Target: a density of 4.394 g/cm³, within 0.100 g/cm³. The candidates are 13 crystals of space group I-4m2 that contain oxygen. Their density is calculated one by one with PBEsol in VASP.

The table below gives the known mean atomic mass of each candidate.

```
candidate    mean atomic mass (u)
HfSiO4                         45
Sc3Si2N3O4                     25
Zn4CdO5                        45
TiGeO4                         31
La3Ti2N3O4                     52
ErSbO4                         59
LaNbSi2O8                      35
Sr4MgZr3O10                    45
NbInSi2O8                      33
Lu2TaNbO8                      63
Mg2Sn3O5                       48
Cu4SiGeO8                      34
Lu2AsPO8                       49
```

Earlier results for crystals of space group I-4m2 that contain oxygen show a trend. Those with a higher mean atomic mass mostly have a higher density. This guides the choice. The rule applies only to crystals of space group I-4m2 that contain oxygen. First candidate: Mg2Sn3O5. The calculation gives 4.932 g/cm³. The result is above the target. So a crystal with a lower mean atomic mass comes next: HfSiO4, at 45 u. It yields 6.674 g/cm³. For HfSiO4, the value went the wrong way. The rule of thumb failed here. The mean atomic mass alone does not decide. The search continues. Since the last value exceeds the target, a candidate with a lower mean atomic mass is chosen. Sc3Si2N3O4 (25 u) gives 4.365 g/cm³. This crystal is the one sought. The search ends.